# Searching among crystals of space group P3m1 for a given Young's modulus

Among 14 crystals of space group P3m1, which reaches a Young's modulus of 114 GPa to within 6 GPa? SevenNet calculations with SevenNet-0, one candidate at a time, will tell.

Earlier calculations give the following volumes per atom for the candidates.

```
candidate,volume per atom (Å³)
In3TlN4,16.61
Fe2Co5Ni3,10.50
TaNb3CN3,13.66
AlGa2Sb3,30.17
KAlTe2,39.68
Zn5CuO6,12.30
Sn2PbTe2Se,32.02
Zn2CdHgS4,23.30
NiPtRu2,13.48
Si3GeSn2C4,14.53
Si7GeC8,10.71
ScAgS2,21.09
ZrHfMoN3,11.38
YAlIn2N4,15.40
```

The volume per atom serves as a guide here, since earlier results for crystals of space group P3m1 show that a larger volume per atom mostly comes with a lower Young's modulus.

The calculation for Fe2Co5Ni3, the first candidate, yields 177 GPa.

The result is above the target. We move to a larger volume per atom and take YAlIn2N4 (15.40 Å³), which gives 111 GPa.

This crystal is the one sought, and the search ends here.